This search targets a volume per atom of 12.2 Å³, within 0.2 Å³, for MgZn2O3 (Cm), varying the share of Zn replaced by Cd. All runs use MACE-MPA-0 in MACE 0.3.16. Calculations are available only at the following settings: 0, 25, 50, 75 and 100 %.

Run 1 is made at 75 % and gives 14.5 Å³. This is above the target, and a single run does not show which way to go, so a second run is made at 25 %. It gives 13.0 Å³. The result approached the target without reaching it. The next run, at 0 %, continues in that direction and gives 12.3 Å³. This meets the target within the tolerance. In total, three runs were needed.

For reference, the runs are tabulated below in the order in which they were made.

```
share replaced (%)	volume per atom (Å³)
75	14.5
25	13.0
0	12.3
```